**WMoS4 (C2/m): adjusting pressure to reach a chosen minimum direct gap**

This search fixes the pressure for which WMoS4 (C2/m) reaches a minimum direct gap of 1.643 eV, give or take 0.005 eV. Calculations: r2SCAN+rVV10, the unnamed code. The structures come from an earlier relaxation with PBE+D3(BJ), a different method from the one used here. The setup allows runs at 0, 1.5, 3 and 6 GPa and at no other settings.

At 0 GPa the calculation returns 1.690 eV.

The first run sits at an end of the available settings and comes out too high. That leaves settings on one side only. Next is 1.5 GPa, which gives 1.659 eV.

The last step goes the right way but not far enough. We move on to 3 GPa and get 1.641 eV.

That lies close enough to 1.643 eV, and the search ends after three runs.

An interpolation between the runs puts an exact 1.643 eV near 2.83 GPa.